This search looks for the biaxial strain in the (11-20) plane that brings the mean nearest-neighbour distance of ZnSnN2 (R3m) to 2.0790 Å. A deviation of up to 0.0010 Å is accepted. All runs use PBE+D3(BJ) in CP2K 2026.2. Only the settings 0, +0.75, +1.5 and +2.25 % were available for the runs.

The first run, at 0 %, gives 2.0561 Å. The result so far is too low. It is known that stretching a crystal usually moves its atoms apart. The next run therefore uses +1.5 %. It gives 2.0733 Å. A straight line through the last two runs reaches the target at about +2.00 %. The nearest available setting is +2.25 %. It gives 2.0790 Å. The result is within the tolerance. No further runs are needed.